At which thickness of a hydrogen-capped film with (110) faces does the electron affinity of SiSn (zinc blende) come to 3.17 eV, within 0.03 eV? We determine this with HSE06@PBE in GPAW. Before these calculations, the crystal structures are relaxed with PBE. The available settings are 4.3, 6.4, 8.6 and 10.7 Å, and no others.

The first run, at 4.3 Å, gives 2.80 eV.

A first result below the target at the outermost setting leaves only one direction open. The search therefore turns to 6.4 Å and finds 3.03 eV.

The last step goes the right way but not far enough, so we continue to 10.7 Å and obtain 3.30 eV.

Between 6.4 Å and 10.7 Å the result passes the target, so we run at 8.6 Å next. This gives 3.17 eV.

With this value inside the tolerance, no further run is needed.